Searching crystals that contain bismuth for a chosen formation energy

The task is to find, among 12 crystals that contain bismuth, a crystal whose formation energy is -0.5937 eV/atom, to within 0.1000 eV/atom. Each candidate is calculated in turn with MACE-MPA-0 in MACE 0.3.16.

Each candidate's volume per atom has been calculated before, and the values are summarised below.

```
candidate       structure  volume per atom (Å³)
Bi6Sb2AsPCl2O8         P1                  20.4
LiBi2                Cmcm                  28.1
Ca4BiPO              I4mm                  25.1
BaLiBi              P-6m2                  34.6
Mg2BiCl               R3m                  28.0
La2ScBiO6           Fm-3m                  15.4
YScBi2O6               R3                  15.2
KZr2BiO6           P4/mmm                  14.6
Al3In3Bi2SbAs3         Cm                  30.3
ScRuBi2O6              R3                  13.5
GaBiO3             I4/mcm                  12.0
Zr5Bi3Sb         P6_3/mcm                  23.4
```

Among crystals that contain bismuth, earlier results show a general pattern: where the volume per atom is larger, the formation energy is mostly higher as well. This helps guide the search.

Our first choice is La2ScBiO6, and its formation energy turns out to be -2.5903 eV/atom. That is too low, so the next candidate should have a larger volume per atom: Al3In3Bi2SbAs3, at 30.3 Å³. It gives -0.0821 eV/atom. A straight line through the last two results puts the target at a volume per atom of about 27.3 Å³. Of the remaining candidates, Mg2BiCl comes nearest, with 28.0 Å³, and gives -0.6098 eV/atom. Since the result lies within the tolerance of the target, this is the crystal we were searching for.